Which biaxial strain in the (0001) plane gives InAgAu3 (P3m1) a volume per atom of 18.907 Å³, within 0.020 Å³? Each run is an LDA calculation in Quantum ESPRESSO 7.5. Runs are limited to -2, -1, 0, +1 and +2 %.

Starting at +1 %, the result is 19.348 Å³. Current value: too high. It is known that stretching a crystal usually gives it more volume. This points to -1 % as the next setting, and it gives 18.957 Å³. Not far enough yet. -2 %, further on, yields 18.879 Å³. The target of 18.907 Å³ falls between the results of two adjacent settings, -2 % and -1 %. Both miss the tolerance, so the search stops without a match. The best available is -2 % at 18.879 Å³. A linear estimate places the target at about -1.6 %.